**Tuning the mean nearest-neighbour distance of VSiGe (F222) through the share of V replaced by Hf**

At which share of V replaced by Hf does the mean nearest-neighbour distance of VSiGe (F222) come to 2.585 Å, within 0.008 Å? Calculations with PBEsol in GPAW 26.7.0 answer this. The data set covers 0, 25, 50, 75 and 100 % and no intermediate settings.

Starting at 0 % gives a value of 2.509 Å.

A first run at the edge of the range gave a value that was too low. Because settings remain on one side only, 50 % is tried next. It gives 2.586 Å. This is within the tolerance, so the search ends here.